This section looks for the biaxial strain in the (0001) plane that gives Sb2TeSeS (R3m) a minimum direct gap of 0.592 eV, within 0.006 eV. All runs use G0W0@PBE in VASP. These calculations start from structures relaxed with PBE+D3(BJ). Calculations are available only at -0.75, 0, +0.75 and +1.5 %.

The search starts at -0.75 %. The result is 0.669 eV. The first run used an extreme setting. Its value was too high. Only settings on one side remain. The next run uses 0 %. It gives 0.638 eV. Further in the same direction lies +0.75 %. The run there gives 0.590 eV. The tolerance is met. The search took three runs in total.

All runs are collected in the following table. They appear in the order in which they were carried out.

```
strain (%)  minimum direct gap (eV)
-0.75                         0.669
0                             0.638
0.75                          0.590
```